A search over strain along [010] under uniaxial stress for the wanted uniaxial stress of MgZnO2 (Cm)

Here is the question. At which strain along [010] under uniaxial stress does the uniaxial stress of MgZnO2 (Cm) reach 2.00 GPa, within 0.20 GPa? We answer it with PBEsol calculations in VASP. There are runs at -2.4, -1.2, +1.2 and +2.4 %. Those are the only settings we can use.

The search begins at −1.2 %, which gives −1.46 GPa. The value came out too low. What we know is that more stretching needs more tensile stress. So +1.2 % is the sensible next step. It gives 1.35 GPa.

We moved toward the target but stopped short. The next run is at +2.4 %, further on. That gives 2.59 GPa. The target 2.00 GPa lies between the results for +1.2 % and +2.4 %. These two are neighbours among the settings. Neither result is within the tolerance. The closest is +2.4 %, with 2.59 GPa. A straight line between the two results reaches the target at about +1.8 %.